Tuning the volume per atom of Si7Ge8Sn (Cm) by varying the biaxial strain in the (100) plane

The task is to find the biaxial strain in the (100) plane at which Si7Ge8Sn (Cm) has a volume per atom of 23.6 Å³, within 0.1 Å³. For this, calculations are made with GFN1-xTB in tblite 0.8.0. The choice of settings is limited, since a run can be set up only at -2.4, -1.2, 0, +1.2 and +2.4 %.

The search is started at +1.2 %, where 24.0 Å³ is obtained. The result obtained so far is too high. This can be corrected by using the fact that stretching a crystal usually gives it more volume. On that basis -1.2 % is chosen, giving 23.2 Å³.

A straight line through the last two runs reaches the target at about 0.0 %. The nearest setting available is 0 %, where 23.6 Å³ is obtained. The required accuracy has been reached, and the search is finished with three runs.